Calculations with r2SCAN, performed in the unnamed plane-wave code, are used to find the biaxial strain in the (001) plane at which Rh (fcc) has an electron mean free path at 300 K of 7.5 nm, allowing a deviation of 0.1 nm. Calculations are available only at the settings -1.5, -0.75, 0, +0.75 and +1.5 %.

A first calculation at 0 % gives a value of 7.8 nm. The first result exceeds the target. To learn which way the value changes, a second run is made at −1.5 %, and it yields 8.3 nm.

From the last two runs, a linear estimate puts the target at roughly +0.90 %. At +0.75 %, the nearest setting available, the result is 7.5 nm. This meets the target of 7.5 nm within the tolerance, and the search concludes after three runs.

The complete sequence of runs is shown in the table that follows, from first to last.

```
strain (%)  electron mean free path at 300 K (nm)
0                                             7.8
−1.5                                          8.3
0.75                                          7.5
```